Solution sheet: strain along [100] under uniaxial stress and the volume per atom of HfGeO4 (I4_1/a)

We look for the strain along [100] under uniaxial stress that brings the volume per atom of HfGeO4 (I4_1/a) to 10.33 Å³. A deviation of 0.01 Å³ is allowed. The method is PBEsol, in the unnamed code. Runs are possible only at -1.2, 0, +1.2 and +2.4 %.

First run: -1.2 %. Result: 10.24 Å³. The result is too low. Recall that stretching a crystal usually gives it more volume. We therefore try 0 % and get 10.29 Å³. The last two runs give a straight line. It reaches the target at about +1.0 %. We run at +1.2 %, the nearest setting, and get 10.33 Å³. That is close enough. The search took three runs.